Lattice parameter b of TiSi2O6 (C222) and the pressure required for a given value

Calculations with PBE in CP2K are carried out at several values of the pressure until the lattice parameter b of TiSi2O6 (C222) lies within 0.030 Å of 9.350 Å. Runs can be performed only at 0, 3, 6 and 12 GPa.

At 0 GPa, the starting point, the result is 9.489 Å. It is known that pressure usually shortens the lattice parameters. With the current value too high, the appropriate next setting is therefore 3 GPa, giving 9.366 Å. That result lies within the tolerance, and the search is complete.